We ask at which pressure the volume per atom of GaAuSe2 (P3m1) reaches 25.48 Å³ within 0.07 Å³, and answer this with PET-OMat-S calculations in UPET. We compute this quantity only at 0, 1, 2 and 3 GPa.

We start at 0 GPa and obtain 26.43 Å³. So far the value is too high. The known trend that pressure lowers the volume per atom points toward 1 GPa, and the run there produces 25.95 Å³. From a linear estimate, the target lies at about 2.0 GPa. The nearest setting we can use is 2 GPa, and it yields 25.50 Å³. With this value inside the tolerance around the target of 25.48 Å³, the search concludes.